For RhRu5 (P-3m1), the question was at which biaxial strain in the (0001) plane its in-plane stress would equal -19.8 GPa, within 2.0 GPa. It was answered with r2SCAN+rVV10 calculations run in VASP. Only -2.4, -1.2, +1.2 and +2.4 % were available as settings for the runs.

The starting point was +1.2 %, where the value came out as 7.6 GPa. At this point the result was too high. It is known that more stretching needs more tensile stress, so the search moved to -1.2 %. This gave -8.8 GPa. The straight line through the two latest points met the target at about -2.8 %. At -2.4 %, the nearest available setting, the result was -18.7 GPa. Since this lay within the tolerance, the search was complete.